Candidates are calculated one after another until one has an effective hole mass of 0.40 mₑ, within 0.01 mₑ. The pool holds 10 crystals of space group Cm. The method is PBEsol in GPAW 26.7.0. These calculations start from structures relaxed with r2SCAN. Earlier calculations give the band gap of each candidate. The table lists these values.

| candidate | band gap (eV) |
|---|---|
| ZrTiSnPb3O9 | 2.5 |
| Zn3CdHg2S6 | 0.6 |
| Zn6Se5S | 1.2 |
| Zn3Cd5Se4S4 | 0.7 |
| Mg4BeCdTe6 | 2.0 |
| Al5As4P | 1.3 |
| ZnCu2SiSeS3 | 0.9 |
| Al4In2As3P3 | 1.2 |
| Pb6Te3SeS2 | 0.6 |
| Al5GaAs5P | 1.3 |

The choice of candidate follows a rule for crystals of space group Cm. In earlier results, a larger band gap mostly came with a larger effective hole mass. The first candidate is Al5GaAs5P. Its effective hole mass comes out as 0.22 mₑ. The target is higher. Hence Mg4BeCdTe6 is tried, whose band gap is larger at 2.0 eV. Its value is 0.40 mₑ. This crystal meets the target of 0.40 mₑ. The search ends here.